Finding the biaxial strain in the (010) plane that gives NaLi7O4 (Cm) the wanted band gap

The question here is at which biaxial strain in the (010) plane the band gap of NaLi7O4 (Cm) reaches 4.40 eV, within 0.01 eV. I answer it with calculations using revTPSS in VASP. Structural relaxation was done beforehand with PBEsol. For reference, the settings that can be run are -0.5, 0, +0.5 and +1 %. Values in between cannot be computed directly.

The run at 0 % comes out at 4.32 eV. That is lower than wanted. A second run at +0.5 %, to find the direction, gives 4.26 eV. A straight line through the last two runs reaches the target at about −0.67 %. The nearest available setting is −0.5 %, which gives 4.39 eV. The result is within the tolerance, so no further runs are needed. The search took three runs in total.